At which biaxial strain in the (0001) plane does the mean nearest-neighbour distance of Zn2HgO3 (R3) come to 2.0283 Å, within 0.0010 Å? This is determined from vdW-DF-C09 calculations carried out in SIESTA. Only the settings 0, +1.2, +2.4 and +3.6 % are accessible to the calculations.

At +2.4 %, the first calculation yields 2.0255 Å. The current value is too low. It is known that stretching a crystal usually moves its atoms apart. The search therefore moves to +3.6 %, which yields 2.0310 Å. The available settings do not include one that reaches 2.0283 Å within the tolerance. The results for the neighbouring settings +2.4 % and +3.6 % lie on either side of it, with +3.6 % the closer at 2.0310 Å. Linear interpolation between these results gives about +3.0 %.